### Volume per atom as a selection criterion within crystals that contain boron

This section describes a search among 8 crystals that contain boron for a volume per atom of 10.3 Å³, within a tolerance of 0.1 Å³. Each candidate was calculated in turn with rev-vdW-DF2 as implemented in VASP.

For all candidates, the mean atomic mass is already known. The values are given in the following table.

```
candidate  structure  mean atomic mass (u)
B4AsN3         P-6m2                  20.0
InB3As2N2       P3m1                  40.6
B2AsN           Pmm2                  27.6
B2AsN             C2                  27.6
LiSn2B4         Amm2                  41.1
AlB2N3          R-3c                  15.1
AlBPN             Cm                  20.7
YGa2BN4         P3m1                  36.9
```

Earlier results for crystals that contain boron show that those with a higher mean atomic mass mostly have a larger volume per atom. We use this to guide the choice of candidates.

1. The search begins with LiSn2B4. Its volume per atom is 16.2 Å³.
2. Since the result is too high, we moved to a lower mean atomic mass and calculated AlB2N3 (15.1 u), obtaining 10.3 Å³.

The search is complete: this is the crystal being looked for.